At which biaxial strain in its plane does the film height of As2Se3 (single layer) reach 5.84 Å, within 0.01 Å? I answer this question with calculations using MACE-MPA-0 in MACE. The available data are limited to the settings -1.2, 0, +1.2 and +2.4 %.

I started the search at 0 %, where the value comes out as 5.76 Å. As the value is too low and its dependence on the setting is not yet known, I made a second run at +1.2 %. It gives 5.68 Å. A linear estimate from the last two results places the target near -1.2 %. I therefore ran at -1.2 %, the closest setting available, which gives 5.84 Å. This meets the target of 5.84 Å within the tolerance, which concludes the search.